Tuning the volume per atom of Al3InAs4 (P2/m) through the pressure

This search concerns Al3InAs4 (P2/m). We want its volume per atom to come to 18.54 Å³, within 0.10 Å³, by choosing the pressure. Each setting is calculated with PET-OMAD-S in UPET 0.3.1. Settings in between cannot be run. The allowed settings are 0, 2.5, 5 and 7.5 GPa.

At 0 GPa, the first run gives 19.40 Å³. Our value is too high. It is known that pressure lowers the volume per atom. This points to 2.5 GPa as the next setting. With 2.5 GPa, the value is 18.81 Å³.

The direction was right, but the step was too small. The next run is at 7.5 GPa. The result is 17.91 Å³. By a straight line through the last two points, the target lies at about 4.0 GPa. We run at 5 GPa, the nearest setting. This gives 18.33 Å³. The settings 2.5 GPa and 5 GPa sit next to each other, and 18.54 Å³ lies between their results. The tolerance is not met by either. The nearest result is 18.33 Å³, from 5 GPa. A straight line through both results crosses 18.54 Å³ at about 3.9 GPa.

The following table summarizes each run from the steps above. Rows appear in the order of the calculations.

```
pressure (GPa),volume per atom (Å³)
0,19.40
2.5,18.81
7.5,17.91
5,18.33
```